Using GPAW with PBEsol, a series of runs is made to locate the biaxial strain in its plane at which the band gap of NiPtO4 (single layer) matches 0.583 eV to within 0.004 eV. The set of permitted settings is limited to 0, +1, +2 and +4 %, and any run must use one of these.

The first run, at 0 %, gives 0.604 eV. Next is +1 %, which gives 0.595 eV. It was chosen because the first run, at an extreme of the range, gave a value above the target, so only one side of the range was left to search. On a linear estimate from the two most recent runs, the target lies near +2.3 %. A run at +2 %, the nearest available setting, gives 0.576 eV. No setting meets the tolerance. The target of 0.583 eV lies between the results for the neighbouring settings +1 % and +2 %, but neither is close enough. The nearer is +2 %, at 0.576 eV. A straight line between the two results reaches the target at about +1.6 %.